## ZrHfS4 (P-3m1): the pressure required for a specified band gap

The question addressed here was at which pressure the band gap of ZrHfS4 (P-3m1) would equal 0.71 eV to within 0.02 eV. It was answered with PBE+D3(BJ) calculations in GPAW 26.7.0. The grid of settings comprised 0, 1, 2 and 4 GPa only.

The initial setting was 4 GPa, giving 0.28 eV. The starting run was made at the end of the available range, and its value was too low. Only settings on one side were left, and 2 GPa was tried next. It gave 0.47 eV.

From the last two points, a linear estimate put the target at roughly −0.5 GPa. The closest setting, 0 GPa, was used next and gave 0.71 eV. This was within the tolerance, and the search ended.